# Worked example: a target bulk modulus among crystals of space group C2

Find, among 9 crystals of space group C2, one with a bulk modulus of 114.75 GPa within 5.00 GPa. Each candidate is calculated in turn with PBEsol in the unnamed plane-wave code.

Below, volume per atom for each candidate, taken from earlier calculations.

```
candidate     volume per atom (Å³)
YAlSi2O7                      10.9
Mg3ZnHg2O6                    13.5
Mg2Ge2AsP3                    22.6
Ga3AsP2O12                    13.2
Ga4Cu2P2SeS3                  19.4
MgGa2Te2Se2                   28.2
Al4GaInAs2P4                  21.9
TiTaSi3Ge                     14.4
Mg2Si2AsP3                    21.3
```

Guide: in earlier results for crystals of space group C2, the bulk modulus is mostly lower where the volume per atom is larger.

Calculating MgGa2Te2Se2 first yields a bulk modulus of 32.86 GPa. The result is below the target, so we move to a smaller volume per atom and take Ga4Cu2P2SeS3, at 19.4 Å³. Result: 83.35 GPa. A straight line through the last two results puts the target at a volume per atom of about 13.9 Å³. Of the crystals left, Mg3ZnHg2O6 comes nearest (13.5 Å³), and it gives 112.56 GPa. This is the crystal sought, found after three runs.